### Search for the biaxial strain in the (100) plane at which Sc2GeTe3Se (Imm2) reaches a given volume per atom

Task: find the biaxial strain in the (100) plane at which the volume per atom of Sc2GeTe3Se (Imm2) reaches 28.9 Å³, within 0.1 Å³. Each run calculates the volume per atom with PBE in the unnamed code. The available settings are 0, +1.5, +3 and +4.5 %. Runs at other settings are not possible.

The search starts at 0 % with a result of 28.1 Å³.

The value is too low, and stretching a crystal usually gives it more volume. The next setting is therefore +1.5 %, with a result of 28.9 Å³.

The result lies within the tolerance of the target, and the search stops after two runs.